The search determines the strain along [010] under uniaxial stress at which the density of TaWTe2S2 (Cm) reaches 8.572 g/cm³ to within 0.010 g/cm³, using r2SCAN+D3(BJ) calculations in VASP. The computed data cover only the settings 0, +1, +2 and +3 %.

A first calculation at +3 % yields 8.450 g/cm³.

With the current value too low, the search moves to +1 %, because stretching a crystal usually lowers its density. This setting gives 8.552 g/cm³.

Continuing in the same direction to 0 % gives 8.607 g/cm³.

The search finds no suitable setting. Results for 0 % and +1 %, which are neighbours, bracket 8.572 g/cm³ without either falling within the tolerance. Interpolating linearly between them gives about +0.6 %, while the closest actual setting is +1 %, at 8.552 g/cm³.